### Which of the crystals of space group I4_1/amd has the required volume per atom

The task is to find which of 10 crystals of space group I4_1/amd has a volume per atom of 13.407 Å³, within 0.100 Å³. The volume per atom is computed with rigid-ion Morse in LAMMPS, one candidate at a time. Each candidate's mean atomic mass is known beforehand and appears in the table below.

\begin{tabular}{lr}
\hline
candidate & mean atomic mass (u) \\
\hline
CaZnO2 & 34.4 \\
ZrSiO4 & 30.6 \\
TiO2 & 26.6 \\
ZrSnO4 & 45.7 \\
ZrGeO4 & 38.0 \\
GeO2 & 34.9 \\
BaLi2O2 & 36.6 \\
SnO2 & 50.2 \\
SnSiO4 & 35.1 \\
ZrTiO4 & 33.8 \\
\hline
\end{tabular}

We rely on a trend seen earlier for crystals of space group I4_1/amd: where the mean atomic mass is higher, the volume per atom is mostly larger as well. This helps decide which candidate comes next.

1. Starting with TiO2, we obtain 11.413 Å³.
2. Too low. We move to a crystal with a higher mean atomic mass, namely ZrTiO4 (33.8 u), which gives 12.356 Å³.
3. That is below the target, so the next candidate should have a higher mean atomic mass: ZrGeO4, whose mean atomic mass is 38.0 u. It gives 11.814 Å³.
4. With ZrGeO4, the value moved further from the target, which the rule of thumb did not predict. Mean atomic mass alone is not enough, so we keep searching. To bring the value up toward the target, we try a higher mean atomic mass. ZrSnO4, at 45.7 u, gives 13.467 Å³.

This crystal falls within the tolerance of the target, so the search ends with it.